Calculations with SevenNet-l3i5+D3(BJ) in SevenNet are used to answer one question: at which biaxial strain in the (0001) plane does MoS2 (R3m) reach a maximum zone-centre phonon frequency without LO shift of 454.4 cm⁻¹, within 0.8 cm⁻¹? Runs can only be made at -1.5, -0.75, 0, +0.75 and +1.5 %.

We start at −1.5 %. The result is 462.9 cm⁻¹.

The first setting tried was the outermost one available. The value it produced was too high. Only one direction is left open. The next run uses 0 % and returns 459.5 cm⁻¹.

A straight line through the last two runs reaches the target at about +2.25 %. The nearest available setting is +1.5 %, which gives 452.5 cm⁻¹.

A linear estimate from the last two runs puts the target at about +1.09 %. The closest setting we can use is +0.75 %, and it gives 456.4 cm⁻¹.

No available setting meets the target. Between the neighbours +0.75 % and +1.5 % the result crosses 454.4 cm⁻¹, but both miss it by more than the tolerance. The nearer one is +1.5 %, which gives 452.5 cm⁻¹. Drawing a straight line between them, we would expect the target at about +1.13 %.